Sought: a crystal among 14 crystals of four elements with a formation energy of -2.1785 eV/atom, to within 0.1000 eV/atom. Calculations use PBE in Quantum ESPRESSO 7.5, one candidate after another. Already available for each candidate is its mean atomic mass, as follows.

```
candidate   structure  mean atomic mass (u)
LaY2TiO6         P3m1                    46
SrCaMo2O8         I-4                    37
Cs2Na2TeS      P2_1/m                    79
LuTiSO6          P312                    39
ZnAlCuP2         Pmmm                    44
Ga4Sb2AsP       P-4m2                    79
Hf2Ta3WC6          Cm                    96
TaNb3B3C          R3m                    63
MgZnSi2O6          R3                    24
BaCaTi2O6        Imm2                    37
VCr2AlO6           R3                    28
ZrHf2Ti2N5     I4/mmm                    61
Y2MgSnS6        P-6m2                    51
WMoBr2N2        P-6m2                    78
```

The choice rests on earlier results for crystals of four elements, in which a higher mean atomic mass mostly comes with a higher formation energy. Calculated first, ZrHf2Ti2N5 gives a formation energy of -1.7092 eV/atom. Since the value is too high, Y2MgSnS6 follows, with its lower mean atomic mass of 51 u. The result is -1.2873 eV/atom. Contrary to the rule of thumb, Y2MgSnS6 lands further from the target. Mean atomic mass alone does not decide the outcome, and the search continues. Since the value is too high, SrCaMo2O8 follows, with its lower mean atomic mass of 37 u. The result is -2.5463 eV/atom. Linear estimate from the last two results: a mean atomic mass of about 41 u. The closest remaining candidate is LuTiSO6, at 39 u, giving -2.1577 eV/atom. It is therefore the crystal that was sought, and no further candidates need checking.